Which of 10 films that contain niobium has a work function of 4.519 eV, within 0.040 eV? To find out, we calculate the work function for one candidate after another with PBE in Quantum ESPRESSO.

For each candidate, the mean nearest-neighbour distance is known from earlier work, and the table below summarises it.

```
candidate      crystal structure                     film  mean nearest-neighbour distance (Å)
Ta3Nb2C5(001)                  –  11 Å, Nb at the surface                                 2.19
Nb4AlTe8(001)              F-43m                   11.2 Å                                 2.70
TaNb2C3(010)                Immm                    6.7 Å                                 2.17
TaNb(010)                   Cmme                    4.7 Å                                 2.71
Nb4PBr(110)                 P4mm                    7.1 Å                                 2.60
TaNbRu2(110)              P4/mmm                    4.3 Å                                 2.61
TiNbCN(110)               P4/mmm                    8.8 Å                                 2.09
Nb3CN2(11-20)              P-6m2                    9.0 Å                                 2.15
NbN(11-20)               WC type                    8.9 Å                                 2.16
NbMo(100)                   Cmmm                   11.3 Å                                 2.71
```

To pick candidates, we rely on what earlier results for films that contain niobium show: those with a larger mean nearest-neighbour distance mostly also have a larger work function. For TaNb2C3(010), the first candidate, the calculation yields 3.528 eV. Below target. The next choice is TaNb(010), with a larger mean nearest-neighbour distance of 2.71 Å. Its result is 4.504 eV. This is the crystal we were looking for, so the search ends here, after two runs.